**Crystals that contain silicon screened for a target maximum zone-centre phonon frequency without LO shift**

A crystal with a maximum zone-centre phonon frequency without LO shift of 460 cm⁻¹ (tolerance 20 cm⁻¹) is sought among 11 crystals that contain silicon. Each candidate is calculated in turn, using PBEsol in VASP.

The candidates are listed with their known mean atomic masses:

| candidate | mean atomic mass (u) |
|---|---|
| ZnAu2SiSe4 (I-4) | 100.41 |
| W2MoSi6 (I4/mmm) | 70.24 |
| LaNi2Si2 (I4/mmm) | 62.49 |
| MgSiSb2 (I-42d) | 73.98 |
| TiNiSi2 (P4/mmm) | 40.68 |
| Zr3SiO8 (P-43m) | 35.81 |
| ZrSiO4 (I4_1/amd) | 30.55 |
| Si2Ge (I4_1/amd) | 42.93 |
| ZnSiO3 (R-3) | 28.29 |
| CaCu2Si2 (I4/mmm) | 44.67 |
| Nb2NiSi2 (Immm) | 60.14 |

Earlier results for crystals that contain silicon show that those with a higher mean atomic mass mostly have a lower maximum zone-centre phonon frequency without LO shift. This trend, which holds for crystals that contain silicon, was used to guide the choice.

1. Zr3SiO8 is calculated first: 805 cm⁻¹.
2. To bring the value down, W2MoSi6 is calculated (mean atomic mass 70.24 u, higher): 448 cm⁻¹.

This matches the target within the tolerance, and the search ends with this crystal.